Here the task was to find, among 8 crystals that contain zirconium, a crystal with a formation energy of -0.22 eV/atom (tolerance 0.05 eV/atom). We worked through them one by one with PBEsol calculations in SIESTA. From earlier calculations we already had the mean nearest-neighbour distance of each candidate, listed below.

| candidate | structure | mean nearest-neighbour distance (Å) |
|---|---|---|
| ZrIn | Pnma | 2.865 |
| ZrNi2 | cubic Laves | 2.559 |
| ZrSn3S8 | R-3m | 2.579 |
| ZrTiMoN3 | P3m1 | 2.156 |
| ZrNb3N4 | Pm-3m | 2.218 |
| ZrHfW2O8 | C222 | 2.005 |
| ZrTi2TaSi4 | Pm | 2.504 |
| Zr6B5C | C2/m | 2.372 |

We relied on a trend from earlier results for crystals that contain zirconium: a larger mean nearest-neighbour distance mostly came with a higher formation energy. First up was ZrNb3N4. Its formation energy was -1.58 eV/atom. With the result below the target, we chose ZrSn3S8, which had a larger mean nearest-neighbour distance at 2.579 Å, and got -0.79 eV/atom. Joining the last two results with a straight line, we put the target at a mean nearest-neighbour distance of roughly 2.839 Å. We took ZrIn, the closest one left at 2.865 Å, and got -0.23 eV/atom. So this was the crystal we had been looking for.